We search 10 crystals that contain aluminium for one with a Young's modulus of 282 GPa within 9 GPa, calculating Young's modulus with MACE-MPA-0+D3(BJ) in MACE for one candidate at a time. The mean nearest-neighbour distance of the candidates, known from previous calculations, is listed below.

\begin{tabular}{lr}
\hline
candidate & mean nearest-neighbour distance (Å) \\
\hline
Al8Te3Se3S2 (P3m1) & 2.49 \\
Sc4AlN5 (R-3m) & 2.19 \\
LaAlCu2O4 (C2/m) & 1.91 \\
AlGa3In2As6 (C222) & 2.50 \\
MgAl4CdO8 (F-43m) & 1.94 \\
Al2InSi3C3N3 (P31m) & 1.86 \\
AlGa2In3N6 (P1) & 1.97 \\
ZnAlInO4 (Imma) & 1.98 \\
Al3Ga3SbAs5 (Cm) & 2.46 \\
Al2SeS (P-6m2) & 2.38 \\
\hline
\end{tabular}

For crystals that contain aluminium, a lower Young's modulus is mostly found together with a larger mean nearest-neighbour distance, according to earlier results. Candidates are chosen accordingly.

Starting with Al8Te3Se3S2, the Young's modulus is 37 GPa.

The value falls short of the target. LaAlCu2O4, whose mean nearest-neighbour distance is smaller at 1.91 Å, is calculated next. It gives 97 GPa.

The last value lies below the target. Moving to a smaller mean nearest-neighbour distance, Al2InSi3C3N3 (1.86 Å) is calculated, and 286 GPa is obtained.

As this result lies within tolerance of the target value, this crystal is the one sought.